This section shows how the biaxial strain in the (0001) plane needed for a lattice thermal conductivity at 300 K of 17.7 W/(m K) in InAgO2 (R-3m) can be found by calculation. We accept a deviation of 0.2 W/(m K) and use PBEsol in VASP. The calculations can be carried out only at the following settings: 0, +1.2, +2.4 and +3.6 %.

The first run, at 0 %, gives 19.0 W/(m K). Since the first run sat at the edge of the available settings and its value was too high, the remaining settings all lie on one side. Of these, +2.4 % is tried next and gives 16.5 W/(m K). If we draw a straight line through the last two runs, it meets the target at roughly +1.2 %. We therefore take the nearest available setting, +1.2 %, and obtain 17.8 W/(m K). This is within the tolerance of the target, so the search ends here after three runs.